Out of 14 films that contain chlorine, we want one whose band gap comes to 4.44 eV, with a tolerance of 0.20 eV. The band gap is computed with LDA in VASP 6.6.1, one candidate after another.

Here are the mean nearest-neighbour distances of the candidates, all from earlier calculations.

| candidate | crystal structure | film | mean nearest-neighbour distance (Å) |
|---|---|---|---|
| InCl(001) | – | 9 Å, In at the surface | 2.775 |
| LaCl3(0001) | P6_3/m | 10.8 Å | 2.793 |
| Os2P2NCl(010) | Pc | 11.2 Å | 2.048 |
| Si3Cl(0001) | – | 10 Å, H-capped, Cl at the surface | 2.199 |
| Li3ICl2(100) | I4/mmm | 7.8 Å | 2.454 |
| InAuCl2(001) | – | 9 Å, Au at the surface | 2.417 |
| Li5Br2Cl3(11-20) | R-3m | 5.4 Å | 2.456 |
| K2BrCl(11-20) | R-3m | 8.8 Å | 3.011 |
| CaMoS2Cl(100) | I-4m2 | 3.8 Å | 2.322 |
| YClO(101) | P4/nmm | 6.6 Å | 2.319 |
| Ca2CuCl2O2(100) | I4/mmm | 7.6 Å | 2.236 |
| Cs2ICl(10-10) | R-3m | 10.1 Å | 3.346 |
| CsTl2Cl3(110) | – | 8 Å, Tl at the surface | 3.260 |
| CsCl(110) | CsCl type | 14.0 Å | 3.411 |

Within films that contain chlorine, earlier results link the two properties. Crystals with a larger mean nearest-neighbour distance mostly have a larger band gap, and we pick the next candidate with this in mind.

We start with K2BrCl(11-20), which gives 4.07 eV.

We are below the target. The next crystal, CsTl2Cl3(110), has a larger mean nearest-neighbour distance (3.260 Å) and gives 2.16 eV.

The result for CsTl2Cl3(110) breaks the rule of thumb, a reminder that the mean nearest-neighbour distance is not the only factor. The search continues. We are below the target. The next crystal, CsCl(110), has a larger mean nearest-neighbour distance (3.411 Å) and gives 4.56 eV.

That matches the target within the tolerance, and the search ends with this crystal.